**Searching among films that contain cadmium for a prescribed electron affinity**

Calculations with PBE+D3(BJ) in SIESTA 5.4.2 are performed on one candidate at a time to find which of 9 films that contain cadmium has an electron affinity of 3.62 eV, within 0.03 eV. The crystal structures had previously been relaxed with PBE. The following table lists the candidates together with their band gap, taken from earlier calculations.

```
candidate	crystal structure	film	band gap (eV)
BeCdTeSe(11-20)	P3m1	12.5 Å	1.72
ZnCd2Te3(100)	I-4m2	9.1 Å	1.62
Zn4CdTeS4(11-20)	R3m	8.0 Å	1.93
Zn3CdS4(11-20)	P3m1	7.8 Å	2.56
ZnCd2Se3(100)	I-4m2	4.3 Å	2.21
CdSO4(100)	Pmn2_1	13.1 Å	2.71
Cd5Se2S3(11-20)	R3m	4.3 Å	2.27
ZnCdTe2(11-20)	P3m1	4.5 Å	2.73
Mg2ZnCdO4(11-20)	R3m	7.8 Å	1.34
```

Among films that contain cadmium, a larger band gap has been found in earlier results to go mostly with a smaller electron affinity, and the selection was guided accordingly.

1. The search is begun with Cd5Se2S3(11-20), giving 3.55 eV.
2. This result is too low, so a crystal with a smaller band gap is taken next: ZnCd2Se3(100), with a band gap of 2.21 eV. It gives 3.56 eV.
3. The value is too low, and Zn4CdTeS4(11-20), having a smaller band gap of 1.93 eV, is therefore examined. It gives 3.63 eV.

This crystal is therefore the one that was sought, and the search was concluded after three runs.